This section follows a search through 16 crystals with the half-Heusler structure for a linear thermal expansion coefficient at 300 K of 7.92 ×10⁻⁶/K, with a tolerance of 1.00 ×10⁻⁶/K, where each candidate was calculated in turn with PET-OMAD-S in UPET 0.3.1.

Previous calculations supply the shear modulus for all candidates, listed in the table that follows.

| candidate | shear modulus (GPa) |
|---|---|
| LiInSi | 33.51 |
| YZnPb | 12.20 |
| LiInSn | 17.38 |
| NaLiS | 11.62 |
| ZrCoAs | 79.91 |
| NbFeAs | 80.77 |
| LiCdBi | 17.67 |
| RuMoSi | 75.35 |
| CaAuSb | 31.67 |
| LiTlGe | 21.13 |
| MgZnSn | 21.76 |
| CaAuAs | 15.77 |
| LiInGe | 31.01 |
| TaFeSb | 76.36 |
| TiCoSb | 71.84 |
| LuPtSb | 48.64 |

The choice of candidates was guided by a trend seen earlier for crystals with the half-Heusler structure: where the shear modulus is higher, the linear thermal expansion coefficient at 300 K is mostly smaller.

1. The search begins with ZrCoAs, which gives a linear thermal expansion coefficient at 300 K of 6.67 ×10⁻⁶/K.
2. To raise the value, the search moves to a lower shear modulus and takes TaFeSb (76.36 GPa), which gives 8.38 ×10⁻⁶/K.

This crystal meets the target within the tolerance and ends the search.